## Choosing the biaxial strain in the (0001) plane that gives NaBiS2 (R-3m) a wanted density

We want the biaxial strain in the (0001) plane at which NaBiS2 (R-3m) has a density of 5.378 g/cm³, give or take 0.006 g/cm³. To find it we run PBE+D3(BJ) calculations with GPAW 26.7.0. We're limited here, because the only settings available for a run are -1.5, -1, -0.5 and 0 %.

The first run is at 0 %, and it comes out at 5.301 g/cm³. What we have so far is too low. Physics helps here: stretching a crystal usually lowers its density. Following that, the next setting is -0.5 %, and it gives 5.331 g/cm³.

From the last two runs, a straight line suggests about -1.28 %. So -1.5 % is next, being the nearest we have, and it comes out at 5.391 g/cm³. The results at -1.5 % and -0.5 % bracket the target. Running at -1 %, between the two, gives 5.360 g/cm³. So -1.5 % and -1 % sit next to each other in the list of settings, and the target, 5.378 g/cm³, falls between their results, yet neither is close enough. The best we can do is -1.5 %, which gives 5.391 g/cm³. Drawing a straight line between the two results, the target would be reached at about -1.29 %.

If you want the whole sequence at a glance, every run so far is in the table below, in the order it was made.

```
strain (%)  density (g/cm³)
0                     5.301
-0.5                  5.331
-1.5                  5.391
-1                    5.360
```